# Search among crystals that contain indium for a specified density

This memo reports a search among 13 crystals that contain indium for one with a density of 3.48 g/cm³, to within 0.20 g/cm³. Candidates are calculated one after another with SevenNet-l3i5 using SevenNet 0.13.0.

The mean atomic mass of every candidate is already known and is listed below.

| candidate | mean atomic mass (u) |
|---|---|
| InH3 (ReO3 type) | 29.46 |
| In3As2N (Immm) | 84.72 |
| ZnIn2S4 (I-4) | 60.47 |
| Ca2In2O5 (Ima2) | 43.31 |
| GaInSe2 (I222) | 85.62 |
| AlGa2InSb2AsP (Cm) | 78.83 |
| CrInFeCu (P4mm) | 71.55 |
| In3SbAsP (Cm) | 95.35 |
| Ga2In3AsP4 (R3m) | 68.27 |
| In2AuSn (P3m1) | 136.33 |
| LuAlIn2O6 (R3) | 52.76 |
| Y6ScInN8 (C2/m) | 50.33 |
| ScGa2InS6 (P-3m1) | 49.16 |

For crystals that contain indium, earlier results link a higher mean atomic mass to a higher density in most cases. The choice of candidates follows that trend.

Ga2In3AsP4 was calculated first and gives 4.57 g/cm³.

Next, Y6ScInN8, picked for its lower mean atomic mass of 50.33 u because the last value was too high. It returns 5.88 g/cm³.

Y6ScInN8 goes against the rule of thumb, showing that mean atomic mass does not fully determine the result. Further candidates follow. Next, InH3, picked for its lower mean atomic mass of 29.46 u because the last value was too high. It returns 3.50 g/cm³.

The crystal meets the requirement, so no further candidates are checked. Total: three runs.